The aim was to find the strain along [111] under uniaxial stress at which the birefringence of SrTe (rock salt) came to 0.0113, within 0.0008. The runs used PBE in VASP 6.6.1. Only a fixed set of settings was available for the simulations: -1, 0, +1 and +2 %.

Starting at 0 %, the calculation returned 0.0000. The first value was too low. Without knowing which way to move, we ran a second calculation at +2 %, which gave 0.0115. That settled it. The result lay within the tolerance, and two runs had been enough.